**The volume per atom of crystals of space group Pa-3 and the search for a specified value**

This search examines 10 crystals of space group Pa-3 for a volume per atom of 23.60 Å³, with a tolerance of 0.90 Å³. Each candidate is calculated individually with PBE, using VASP 6.6.1.

As a basis for the selection, the table lists the previously known mean atomic mass of each candidate.

| candidate | mean atomic mass (u) |
|---|---|
| AuSb2 | 147 |
| PtSb2 | 146 |
| SnS2O6 | 31 |
| RuS2 | 55 |
| CaTe2 | 98 |
| SrTe2 | 114 |
| SnS2 | 61 |
| BeTe2 | 88 |
| PtAs2 | 115 |
| GeO2 | 35 |

For crystals of space group Pa-3, earlier results indicate that the volume per atom is mostly larger where the mean atomic mass is higher. This trend is used to choose the next candidate.

The search begins with CaTe2, which gives 36.63 Å³.

This is too high, so a crystal with a lower mean atomic mass is taken next. The choice is GeO2, with a mean atomic mass of 35 u, and it gives 9.03 Å³.

The last two results, joined by a straight line, point to a mean atomic mass of about 68 u. Calculation for the nearest remaining candidate, SnS2 with 61 u, returns 21.75 Å³.

Since the result is too low, the search moves to a higher mean atomic mass. The candidate BeTe2, whose mean atomic mass is 88 u, gives 23.24 Å³.

This result matches the target within the tolerance, so the crystal is the one being looked for. The search required four runs.